The pressure is sought at which WMoTe4 (P-6m2) has a band gap of 0.58 eV within 0.01 eV. Each run is an LDA calculation in Quantum ESPRESSO. Before these calculations, each structure was relaxed with rev-vdW-DF2. The choice of setting is restricted to 0, 1.5, 3, 4.5 and 6 GPa.

The first run, at 3 GPa, gives 0.51 eV. Since the result is too low and the direction is not yet known, a second run at 0 GPa follows, giving 0.68 eV. A straight line through the last two runs reaches the target at about 1.8 GPa. The nearest available setting, 1.5 GPa, gives 0.58 eV. The target 0.58 eV is met within the tolerance, which ends the search after three runs.